# Screening crystals that contain boron for a target minimum direct gap

The question is which of 11 crystals that contain boron has a minimum direct gap of 4.3 eV, within 0.2 eV. The minimum direct gap is calculated with PBEsol in VASP 6.6.1, one candidate at a time.

The volume per atom of every candidate is available from previous calculations, listed below.

| candidate | structure | volume per atom (Å³) |
|---|---|---|
| KAgB2H8 | P3m1 | 12.751 |
| AlGaB4N6 | Pm | 7.480 |
| Al2B4Sb2As3P | Cm | 17.760 |
| B4P3N | Pmm2 | 10.051 |
| Ga3B2P5 | R3m | 16.525 |
| B4SbAs2P | R3m | 14.166 |
| InBSbP | R3m | 21.542 |
| LiBeBO3 | P-1 | 8.463 |
| GaBP2 | Ima2 | 15.597 |
| HfCdB2O6 | R-3 | 10.786 |
| B5Sb4As | R3m | 17.083 |

Looking at earlier results for crystals that contain boron, the ones with a larger volume per atom mostly show a smaller minimum direct gap, so the volume per atom serves as a guide in the choice. Starting with InBSbP, the result is 0.6 eV. We are below the target, so I chose KAgB2H8, which has a smaller volume per atom (12.751 Å³). The calculation gives 3.2 eV. A straight line through the last two results puts the target at a volume per atom of about 9.032 Å³. Of the remaining candidates, LiBeBO3 comes nearest (8.463 Å³), and it gives 6.2 eV. Fitting a straight line to the last two results gives a volume per atom of about 11.179 Å³. The remaining candidate closest to that is HfCdB2O6 (10.786 Å³), and it comes out at 4.4 eV. So this crystal is the one, found after four runs.